Sought here is a crystal among 12 germanium-doped crystals with a substitution energy of 0.865 eV, within 0.100 eV. Values come from PET-OMAD-S in UPET 0.3.1, one candidate at a time. Listed below is the change in volume per atom for each candidate, taken from earlier calculations.

| candidate | crystal structure | defect | change in volume (%) |
|---|---|---|---|
| PdSbS | P2_13 | Ge-doped, cell of 24 atoms | −1.7 |
| Al4CuPt | R-3m | Ge-doped, cell of 24 atoms | 0.1 |
| Ga | Cmce | Ge-doped, cell of 32 atoms | 0.4 |
| MoN | P6_3mc | Ge-doped, cell of 32 atoms | 0.9 |
| Y2Ga8Cu | P4/mmm | Ge-doped, cell of 33 atoms | 0.1 |
| NiPdSi | P-62m | Ge-doped, cell of 27 atoms | 0.8 |
| ScPd6Sb | P4/mmm | Ge-doped, cell of 32 atoms | −1.1 |
| B | R-3m | Ge-doped, cell of 48 atoms | 3.3 |
| Al | P6_3/mmc | Ge-doped, +2% biaxial strain in the (0001) plane, cell of 36 atoms | 0.1 |
| BiSb3 | R3m | Ge-doped, cell of 28 atoms | −1.2 |
| Ga2CuAsSe2 | I-4m2 | Ge-doped, cell of 54 atoms | 0.1 |
| Al3NiCu | P3m1 | Ge-doped, cell of 30 atoms | 0.1 |

The choice is guided by earlier results for germanium-doped crystals: where the change in volume per atom is larger, the substitution energy is mostly higher too.

1. Starting with Ge-doped Al3NiCu gives 0.620 eV.
2. With the value too low, Ge-doped Ga is tried next for its larger change in volume per atom of 0.4 %. Result: 0.239 eV.
3. The result for Ge-doped Ga moved away from the target, against the rule of thumb, so change in volume per atom is not all that counts. The search goes on. Since the result falls short of the target, Ge-doped MoN follows, with a larger change in volume per atom of 0.9 %, and yields 3.768 eV.
4. Drawing a straight line through the last two points suggests a change in volume per atom of roughly 0.5 %, so Ge-doped NiPdSi (0.8 %) is next. It gives 0.856 eV.

This is the crystal that was looked for. It meets 0.865 eV, and the search needed four runs.